Using PBE in VASP, we will search for the biaxial strain in the (100) plane at which the mean nearest-neighbour distance of Cu2ZnSnSe4 (I-42m) comes to 2.4729 Å, allowing a deviation of 0.0005 Å. Before you choose, check which settings are available. The calculations exist only for 0, +0.5, +1 and +1.5 %.

Our first try is at 0 %, and it gives 2.4667 Å. So far the value is too low. Since stretching a crystal usually moves its atoms apart, the next setting should lie on the side this points to, so we try +1 %. It gives 2.4727 Å. That is within the tolerance of the target, so the search is finished.